# Tuning the linear thermal expansion coefficient at 300 K of CdTe (zinc blende) by share of Cd replaced by Zn

I searched for the share of Cd replaced by Zn that gave CdTe (zinc blende) a linear thermal expansion coefficient at 300 K of 7.44 ×10⁻⁶/K within 0.10 ×10⁻⁶/K, calculating each setting with PBEsol in VASP. I was limited to runs at 25, 50, 75 and 100 %, so no intermediate settings were tried.

My first run was at 100 %. It gave 8.25 ×10⁻⁶/K. The result from the first run, made at an end setting, was too high. Because no setting existed past that end, the search could only continue in one direction, and 50 % gave 6.88 ×10⁻⁶/K. A linear estimate from the previous two points gave about 70 %. I ran the nearest available setting, 75 %, which gave 7.45 ×10⁻⁶/K. The result was within the tolerance, which ended the search after three runs.